The aim is an effective hole mass of 0.5 mₑ (within 0.1 mₑ) among 13 crystals of three elements. PBEsol calculations in Quantum ESPRESSO treat one candidate at a time. Before the present calculations, each structure was relaxed with PBE.

As a starting point, the table below gives the band gap of each candidate from earlier calculations.

```
candidate  structure  band gap (eV)
Y2TiO5          Cmcm           3.16
RbAlO2        Pna2_1           3.61
TiSn3S8         R-3m           0.48
YGaN2          P-4m2           0.33
GaInP2         P-4m2           0.66
SiSnC2          P3m1           1.17
Al4SbAs3         R3m           0.54
LaScO3         P-3m1           2.97
Hf3Si3N8         P-6           2.19
Y2ZrO5          Cmcm           4.26
HfTiO4        P2_1/c           2.11
Mg4HfN4        P-43m           2.24
ScTaO4          Cmmm           2.53
```

Within crystals of three elements, previous results link a larger band gap mostly to a larger effective hole mass. The next candidate is chosen with this in mind.

First in line is GaInP2, with an effective hole mass of 0.1 mₑ.

A larger band gap is needed, and SiSnC2 (1.17 eV) is calculated next, returning 0.5 mₑ.

This identifies the crystal sought, which concludes the search.